The aim is to find the biaxial strain in the (0001) plane at which SrGaSiH (P3m1) has a Young's modulus of 91.6 GPa, within 0.8 GPa. Each run is a PBEsol calculation in Quantum ESPRESSO. The available settings are 0, +1.2, +2.4 and +3.6 %, and runs at any other setting are not possible.

A first calculation at 0 % yields 106.9 GPa. Because the first run sat at the edge of the range and its value was too high, the search can only move in one direction. +2.4 % is next and yields 97.3 GPa. The last two results, joined by a straight line, reach the target at about +3.8 %. At +3.6 %, the nearest available setting, the result is 91.4 GPa. That meets the target of 91.6 GPa. Search complete.